### Searching crystals that contain gallium for a wanted minimum direct gap

We looked for a crystal among 9 crystals that contain gallium whose minimum direct gap is 0.62 eV, within 0.06 eV, calculating one candidate at a time using PBE in CP2K. Be aware that the structures were not relaxed with the same method. The relaxation was done earlier with LDA. The mean atomic mass of every candidate is already known and is listed below.

```
candidate,structure,mean atomic mass (u)
GaInSe3,Cm,84.29
GaInO3,P6_3/mmc,46.51
Ga2CdS4,I-4,54.30
GaAlP2,P3m1,39.66
GaIn2AsP2,Imm2,72.71
YGaBiN3,P3m1,68.27
YAlGaN3,P3m1,37.94
ScGaN2,C2/m,35.67
GaCuTeSe,I2_12_12_1,84.96
```

Among crystals that contain gallium, a higher mean atomic mass has mostly gone with a smaller minimum direct gap in earlier results, and the search uses this.

The search begins with ScGaN2, which gives 1.42 eV. Since the value is too high, the next candidate should have a higher mean atomic mass. That is Ga2CdS4, at 54.30 u, and it yields 2.36 eV. Here Ga2CdS4 moved the result away from the target, against expectation from the rule of thumb. The mean atomic mass alone does not settle it, and we go on. Since the value is too high, the next candidate should have a higher mean atomic mass. That is GaInSe3, at 84.29 u, and it yields 0.65 eV. This crystal meets the target of 0.62 eV and is the one we wanted. The search took three runs.